My aim was to find the share of Ba replaced by Sr for which the lattice parameter a of Ba3TiMoO8 (R3m) comes to 5.817 Å with an accuracy of 0.008 Å. I did this with PBEsol in GPAW. Runs were possible only at 0, 33.3, 66.7 and 100 %, so I had to choose from these values.

I started at 100 % and got 5.746 Å.

I began with the extreme setting, but the value it gave was too low. All remaining settings lay on one side of it. With 66.7 % I obtained 5.821 Å.

That is close enough to the target of 5.817 Å, and the search ended after two runs.